The question is which of 12 crystals of three elements has a Debye temperature of 410.13 K, within 10.00 K. The Debye temperature is calculated for one candidate at a time with PET-OMat-S in UPET 0.3.1.

Earlier calculations provide the mean nearest-neighbour distance for all candidates, listed here.

| candidate | mean nearest-neighbour distance (Å) |
|---|---|
| ZrCuPb (P6_3/mmc) | 2.8121 |
| CoPtGe (half-Heusler) | 2.4559 |
| TaV2C3 (P-62c) | 2.1500 |
| Ca2AuGe (Amm2) | 3.0073 |
| CrCoSi (P6_3/mmc) | 2.3605 |
| HgPSe2 (R-3m) | 2.7419 |
| HfCuSn (P-62m) | 2.7281 |
| Mg4HgTe5 (I-4) | 2.8252 |
| Sb2Te2Se (Pm) | 2.9489 |
| NiIrSi2 (Pmm2) | 2.3780 |
| ZnSnN2 (P3m1) | 2.0666 |
| ScAuSn (half-Heusler) | 2.8192 |

For crystals of three elements, earlier results suggest that a larger mean nearest-neighbour distance mostly goes with a lower Debye temperature, and the choice of candidates follows this.

TaV2C3 is calculated first and gives 634.09 K.

That is too high, so the next candidate should have a larger mean nearest-neighbour distance: HfCuSn, with 2.7281 Å. It gives 269.85 K.

A straight line through the last two results puts the target at a mean nearest-neighbour distance of about 2.5055 Å. Of those left, CoPtGe comes nearest (2.4559 Å). It gives 264.13 K.

The result for CoPtGe moved away from the target, against the rule of thumb, so mean nearest-neighbour distance is not all that matters. The search continues. Since the value is too low, a smaller mean nearest-neighbour distance is needed. CrCoSi has 2.3605 Å and gives 480.45 K.

A linear estimate from the last two results gives a mean nearest-neighbour distance of about 2.3915 Å. The closest remaining candidate is NiIrSi2 (2.3780 Å). Its result is 416.94 K.

So this is the crystal that fits the target of 410.13 K. The search ends after five runs.